Goal: find the biaxial strain in the (10-10) plane at which the mean nearest-neighbour distance of Ga2InCuO4 (P-6m2) reaches 1.991 Å, within 0.001 Å. Calculations with MACE-MPA-0+D3(BJ) in MACE are used to answer this. Available settings for the runs: -1.6, -0.8, 0, +0.8 and +1.6 %, and no others.

At 0 %, the first calculation returns 1.985 Å.

Because stretching a crystal usually moves its atoms apart, a value that is too low means stepping toward +1.6 %. Result: 1.991 Å.

That is within tolerance, so the search stops here.